At what thickness of a film with (111) faces does K2S (antifluorite) have a band gap of 2.948 eV, within 0.010 eV? Calculations with HSE06@PBE in GPAW answer this. The crystal structures had been relaxed with r2SCAN before these calculations. Of all possible settings, only 4.2, 8.5, 12.7 and 17 Å are covered by calculations.

The search begins at 4.2 Å, with a result of 2.701 eV.
Too low a value at the very first setting, which lies at one end of the range, leaves settings on one side only. Of these, 12.7 Å is tried next and gives 2.950 eV.
That result meets the target of 2.948 eV within the tolerance, so no further runs are needed.